### Log: screening crystals that contain gallium by minimum direct gap

I want to find which of 12 crystals that contain gallium has a minimum direct gap of 4.06 eV, within 0.20 eV. I calculate the minimum direct gap for one candidate at a time with G0W0@HSE06 in VASP. All geometries come from an earlier relaxation with HSE06. Candidates with their mean atomic mass, known in advance:

| candidate | structure | mean atomic mass (u) |
|---|---|---|
| GaBAsP | Pmm2 | 46.6 |
| Sc2GaN3 | C2/c | 33.6 |
| GaN | wurtzite | 41.9 |
| ScAlGa2O6 | C2/m | 30.7 |
| Ga4InSb4P | I-4 | 91.2 |
| GaBN2 | R3m | 27.1 |
| LiGaS2 | I-42d | 35.2 |
| GaCuO2 | R-3m | 41.3 |
| Ga2TeSe | Ima2 | 86.5 |
| Al3GaP4 | Amm2 | 34.3 |
| GaCuS2 | I-42d | 49.3 |
| AgGaS2 | P3m1 | 60.4 |

Among crystals that contain gallium, a higher mean atomic mass has mostly gone with a smaller minimum direct gap in earlier results, so I let that guide the choice.

For Ga2TeSe, the first candidate, the result is 0.66 eV.

Below target. Next candidate: GaCuO2, mean atomic mass 41.3 u, which is lower. It gives 4.16 eV.

Good enough: this crystal meets the target, and it took two runs.